**Finding the pressure at which SrTi2PbO6 (P4/mmm) has the desired minimum direct gap**

Calculations with HSE06, run in VASP 6.6.1, are used to find the pressure that gives SrTi2PbO6 (P4/mmm) a minimum direct gap of 2.745 eV within 0.008 eV. Structural relaxation had been carried out earlier with r2SCAN, not with the method of these calculations. Runs can be carried out at the following settings only: 0, 5, 10 and 20 GPa.

The search begins at 0 GPa, with a result of 2.788 eV. The first value, obtained at the extreme setting, exceeds the target. Only one side is left open, and the next run, with 5 GPa, gives 2.750 eV. Since this is within the tolerance, the search is closed, having taken two runs in total.